Question: for which pressure is the lattice parameter a of Cd3Te2Se (P3m1) equal to 4.365 Å, within 0.009 Å? I settle it with calculations at the PET-MAD-S 1.6 level in UPET. The settings available to me are 0, 1.5, 3, 4.5 and 6 GPa, and nothing in between.

The first run, at 0 GPa, gives 4.534 Å.

With the value too high, I use the fact that pressure usually shortens the lattice parameters and pick 1.5 GPa next. This gives 4.481 Å.

The straight line through the last two runs crosses the target at about 4.8 GPa. I therefore calculate at 4.5 GPa, the nearest setting, which yields 4.396 Å.

A linear estimate from the last two runs puts the target at about 5.6 GPa. I use the nearest setting, 6 GPa, and obtain 4.360 Å.

This is within the tolerance, so the search ends here after four runs.